We search 12 crystals that contain gallium for a band gap of 1.52 eV, within 0.10 eV, calculating one candidate after another with PBE as implemented in SIESTA 5.4.2. Before these calculations, all structures were relaxed with PBEsol. We already know the mean atomic mass of each candidate, collected in the table below.

```
candidate   structure  mean atomic mass (u)
Ga8AsP7            R3                  53.1
ScAl2Ga3N6       P31m                  32.7
GaFe2N           P2_1                  48.9
AlGa2As3        I-4m2                  65.2
Al6GaInN8        C2/m                  28.7
Al4GaSb4P         R3m                  69.6
NbGaGeC          P3m1                  61.8
Al3GaP4         P-43m                  34.3
Ga6CuPt         P-6m2                  84.6
GaF3             R-3c                  31.7
Al2Ga          I4/mmm                  41.2
Sc2AlGaN4        Imm2                  30.3
```

Earlier results for crystals that contain gallium show that those with a higher mean atomic mass mostly have a smaller band gap, which helps guide the choice here.

Starting with AlGa2As3, the calculation gives 0.91 eV.

Too low, so a lower mean atomic mass is called for. The next choice is NbGaGeC, at 61.8 u, and it yields 0.00 eV.

Here the trend fails: NbGaGeC lands further from the target, so factors other than the mean atomic mass must play a part. The search goes on. Since the result is below the target, the next candidate should have a lower mean atomic mass. We pick Al2Ga (41.2 u), which gives 0.00 eV.

That is too low, so we turn to a crystal with a lower mean atomic mass: Al6GaInN8, whose mean atomic mass is 28.7 u. It gives 2.46 eV.

Too high, so a higher mean atomic mass is called for. The next choice is Al3GaP4, at 34.3 u, and it yields 1.58 eV.

So this crystal is the one sought, found in five runs.